# Setting the biaxial strain in the (010) plane to obtain a given band gap for SnSiO4 (P2)

Calculations with PBEsol in the unnamed plane-wave code locate the biaxial strain in the (010) plane at which the band gap of SnSiO4 (P2) comes to 2.100 eV, accepting a deviation of 0.005 eV. We compute this quantity only at 0, +0.8, +1.6 and +2.4 %.

At +0.8 %, the calculation yields 2.164 eV. This lies above the target, and one point cannot show how the value changes, so a second run follows at +1.6 %. It gives 2.131 eV. A straight line through the last two runs reaches the target at about +2.35 %. The nearest available setting, +2.4 %, gives 2.103 eV. With this value inside the tolerance around the target of 2.100 eV, the search concludes.